Calculations with rev-vdW-DF2 in VASP 6.6.1 were made one candidate at a time to find which of 12 crystals that contain indium had an effective electron mass of 0.410 mₑ, with a tolerance of 0.010 mₑ. Earlier calculations had already given the band gap for every candidate. These values are collected below.

```
candidate  structure  band gap (eV)
KInBrCl         Amm2           1.62
InAgBrCl        Amm2           1.05
In4Se3S           P1           0.66
InSbS             Pm           0.69
In3Se2S           Cm           0.34
AlInAsCl         R3m           1.16
In3B5N8         Pmm2           0.33
In2IBr          Amm2           1.15
In4SeS3           P1           0.78
InSbSe            Pm           0.71
NaInBrCl        Amm2           1.91
In2Ge4O11        P-1           0.86
```

Previous results had indicated that, among crystals that contain indium, a larger band gap usually meant a larger effective electron mass, and candidates were chosen with this in view. Starting with In3B5N8, the calculation gave 0.252 mₑ. As the value was below the target, In2Ge4O11 was calculated next, having a larger band gap, 0.86 eV. It gave 0.309 mₑ. By a linear estimate through the last two results, the target lay at a band gap of about 1.80 eV. Of those not yet calculated, NaInBrCl, at 1.91 eV, came closest. It gave 0.414 mₑ. This result met the target of 0.410 mₑ within the tolerance, so the crystal sought had been identified after three runs.